Search for the pressure that brings the density of SrHfTi2O6 (R32) to 6.593 g/cm³, within 0.010 g/cm³. The values are calculated with SevenNet-0 in SevenNet. The set of possible settings is fixed. It consists of 0, 1.5, 3 and 6 GPa.

At 0 GPa, the first run gives 6.460 g/cm³. Because pressure raises the density and the current value is too low, the next setting to try is 3 GPa. This yields 6.596 g/cm³. That meets the tolerance, and the search stops after two runs. Interpolation between the runs puts exactly 6.593 g/cm³ at about 2.93 GPa.